### Finding the strain along [0001] under uniaxial stress that gives MgSnN2 (R3m) a chosen volume per atom

We look for the strain along [0001] under uniaxial stress at which MgSnN2 (R3m) has a volume per atom of 14.760 Å³. A result within 0.010 Å³ of this counts as a match. All runs use PBE in VASP. Only the following settings are open to us for calculations: 0, +1, +2 and +3 %. Any answer must come from one of these.

As a starting point we choose 0 %, and the calculation gives 14.471 Å³. Let us use what we know from physics. The current value is too low, and stretching a crystal usually gives it more volume. That points us toward +1 %, and the calculation gives 14.564 Å³.

A straight line through the last two runs reaches the target at about +3.1 %. The nearest setting available is +3 %, and it gives 14.761 Å³. This is within the tolerance, so we stop. In total the search needed three runs.